Finding the strain along [110] under uniaxial stress at which PbS (rock salt) reaches a wanted volume per atom

I search for the strain along [110] under uniaxial stress at which the volume per atom of PbS (rock salt) comes to 26.56 Å³, accepting a deviation of 0.02 Å³. Each run is an r2SCAN+rVV10 calculation in VASP 6.6.1. Only the following settings can be computed: -1.5, 0, +1.5 and +3 %.

A first run at 0 % yields 26.28 Å³. With the value too low, I use the fact that stretching a crystal usually gives it more volume and pick +1.5 % next. This gives 26.42 Å³. A linear estimate from the last two runs puts the target at about +3.0 %. I use the nearest setting, +3 %, and obtain 26.55 Å³. This is within the tolerance, so the search ends here after three runs.